Using PBEsol in the unnamed code, we look for the thickness of a film with (10-10) faces that brings the electron affinity of InAs (wurtzite) to 4.56 eV, with a tolerance of 0.02 eV. The available settings are limited to 7.5, 11.2, 14.9 and 18.7 Å.

Our first try is at 14.9 Å, which gives 4.45 eV.
Too low so far. To see which way the value moves, we make a second run at 7.5 Å, which gives 4.12 eV.
That moved away from the target. The next run is on the other side, at 18.7 Å, and gives 4.55 eV.
The result falls within the tolerance, so the search is finished after three runs.